### A search over share of Mg replaced by Zn for a target density of Mg2SiGeO6 (Cc)

The question here is which share of Mg replaced by Zn gives Mg2SiGeO6 (Cc) a density of 4.5 g/cm³, within 0.1 g/cm³. We calculate the density with r2SCAN, using VASP 6.6.1. For this question, the available settings are 0, 25, 50 and 75 %, and we cannot compute any values in between.

We start at 50 % and obtain 4.3 g/cm³. The result falls short of the target. To find the direction, we need a second run, and at 0 % it gives 3.9 g/cm³. From a linear estimate based on the last two runs, we expect the target near 75 %. We run at 75 %, the closest available setting, and obtain 4.5 g/cm³. This meets the target of 4.5 g/cm³ within the tolerance, and the search finishes after three runs.